You wanted to know what biaxial strain in the (0001) plane brings the band gap of Pb2Bi2Se5 (P-3m1) to 0.312 eV, give or take 0.008 eV. I ran LDA (VWN) calculations in FLEUR MaX-R8.1 to find out. Bear in mind that the structures were relaxed with a different method, rev-vdW-DF2, before these runs. The calculations can only be run at -2, -1, 0, +1 and +2 %.

A first calculation at 0 % came out at 0.290 eV. This falls short of the target. With only one point it is unclear in which direction to move, so the next run was at −2 %, which gave 0.369 eV. A linear estimate from the last two points puts the target at roughly −0.6 %, so the next run was at −1 %, the closest available setting, giving 0.330 eV. None of the available settings gets within the tolerance. The target of 0.312 eV sits between the results for −1 % and 0 %, adjacent settings, and the better of them is −1 % with 0.330 eV. A linear interpolation suggests the target would be reached at about −0.6 %.